# Films that contain sulfur with a given electron affinity

For 9 films that contain sulfur, the question is which one has an electron affinity of 3.96 eV within 0.10 eV. Runs use TPSS with VASP, one crystal at a time. The crystal structures were relaxed beforehand with r2SCAN.

Earlier calculations give the band gap of each candidate, listed below.

```
candidate,crystal structure,film,band gap (eV)
Mg2SeS(100),Pmmn,5.6 Å,0.714
ThSO(100),P4/nmm,3.9 Å,3.466
BeS(10-10),wurtzite,8.9 Å,3.687
CsCSN(100),Pnma,4.1 Å,4.486
Zn3SeS2(11-20),P3m1,5.8 Å,2.441
Cd3SeS2(010),Imm2,6.3 Å,1.701
Pb5Se2S3(010),Immm,9.2 Å,0.997
CdPbTeS(11-20),R3m,8.4 Å,1.339
K2S(111),antifluorite,8.5 Å,2.253
```

In earlier results for films that contain sulfur, those whose band gap is larger mostly have a smaller electron affinity. The selection follows this rule, restricted to films that contain sulfur.

The search begins with ThSO(100), whose electron affinity comes out at 3.09 eV.

This is too low, so a crystal with a smaller band gap is next: Zn3SeS2(11-20), with 2.441 eV. It gives 3.46 eV.

A linear estimate through the last two points gives a band gap of about 1.056 eV, so Pb5Se2S3(010), at 0.997 eV, is next. It yields 3.47 eV.

The next candidate, Mg2SeS(100), has a smaller band gap of 0.714 eV and gives 3.94 eV.

Mg2SeS(100) meets the target with 3.94 eV, after four runs.